**Screening films with (11-20) faces for a target electron affinity**

The task is to find, among 9 films with (11-20) faces, one whose electron affinity is 3.51 eV within 0.05 eV. Calculations use PBEsol in VASP, one crystal at a time.

Candidates and their band gap, known from earlier calculations:

| candidate | crystal structure | film | band gap (eV) |
|---|---|---|---|
| Zn2Cd2TeS3(11-20) | P3m1 | 4.0 Å | 2.64 |
| Ga3SbAs2(11-20) | P3m1 | 8.3 Å | 0.77 |
| Be3HgSe2S2(11-20) | R3m | 5.5 Å | 1.49 |
| Al2BAs3(11-20) | P3m1 | 9.5 Å | 0.51 |
| Ga2In2SbAs3(11-20) | R3m | 4.2 Å | 1.36 |
| Zn3SeS2(11-20) | P3m1 | 3.9 Å | 2.71 |
| LaYO3(11-20) | P-3m1 | 7.6 Å | 2.78 |
| Ga4InSbAs4(11-20) | R3m | 6.2 Å | 0.15 |
| SiGe3Sn2(11-20) | P3m1 | 6.3 Å, H-capped | 1.15 |

Earlier results show a pattern for films with (11-20) faces. Those with a larger band gap mostly have a smaller electron affinity, which guides the next pick. The search starts with LaYO3(11-20), which gives 1.35 eV. Below the target. A smaller band gap is tried with Al2BAs3(11-20) (0.51 eV), which gives 4.50 eV. A straight line through the last two results puts the target at a band gap of about 1.22 eV. Of those left, SiGe3Sn2(11-20) comes nearest (1.15 eV) and gives 3.51 eV. This is the crystal the search was for, and no further candidate is checked.